## Searching crystals of space group R3m for a given minimum direct gap

The goal: among 9 crystals of space group R3m, find a minimum direct gap of 1.8 eV. Within 0.1 eV is fine. The minimum direct gap comes from LDA, run in FLEUR, candidate by candidate. One thing to know: the crystal structures came from an earlier relaxation with PBE+D3(BJ).

For each candidate we already know the mean atomic mass. Here it is:

| candidate | mean atomic mass (u) |
|---|---|
| WMoSe2S2 | 84 |
| ScBiTe2Se | 118 |
| MgZnBrN | 46 |
| InS | 73 |
| CaMgPBr | 44 |
| TaBiC2 | 103 |
| ScSbSe3 | 81 |
| Sb2Te2S | 106 |
| InSbTeSe2 | 104 |

Here is a useful trend. Among crystals of space group R3m, when the mean atomic mass is higher, the minimum direct gap is mostly smaller. Earlier results show this. We follow it. Start with MgZnBrN. It comes out at 1.2 eV. Below target. Next is CaMgPBr, whose mean atomic mass is lower, at 44 u. We get 1.8 eV. This crystal fits. The search ends here.